Searching films that contain titanium for a target density of states near the Fermi level

Below, 11 films that contain titanium are examined one at a time until one has a density of states near the Fermi level within 0.020 states/eV per atom of 0.965 states/eV per atom. Each density of states near the Fermi level is calculated with PBE in Quantum ESPRESSO.

Earlier calculations give the mean nearest-neighbour distance for every candidate, as shown in the following table.

```
candidate       crystal structure                     film  mean nearest-neighbour distance (Å)
Ti2SiC(100)                P2_1/m                   14.0 Å                               2.1987
Ti4CN(100)                   C2/m                    8.9 Å                               2.0772
Ti2PBr(11-20)               P-6m2                    6.7 Å                               2.4455
ZrTiSi2(010)               Pmc2_1                   10.4 Å                               2.5250
Ti5Al3Co2(110)                  –  10 Å, Co at the surface                               2.6142
NaTiO2(11-20)                R-3m                    6.0 Å                               2.0421
Ti4CN3(110)                P4/mmm                    8.5 Å                               2.0490
Ti6CN5(010)                  C2/m                   13.6 Å                               2.0703
TiSi(010)                    Cmmm                   12.6 Å                               2.6410
Ti2BrN(11-20)               P-6m2                    7.7 Å                               2.2009
Ti3Al2Cu(001)                P2/m                   20.4 Å                               2.6883
```

The choice is guided by what earlier results show for films that contain titanium: where the mean nearest-neighbour distance is larger, the density of states near the Fermi level is mostly higher as well.

The first candidate is Ti6CN5(010), whose density of states near the Fermi level comes out at 0.401 states/eV per atom. The value lies below the target. The next candidate, TiSi(010), has a larger mean nearest-neighbour distance of 2.6410 Å and yields 0.691 states/eV per atom. Since the value falls short of the target, Ti3Al2Cu(001) was taken next because of its larger mean nearest-neighbour distance of 2.6883 Å. The result is 0.971 states/eV per atom. This crystal is the one the search was for. It took three runs to find it.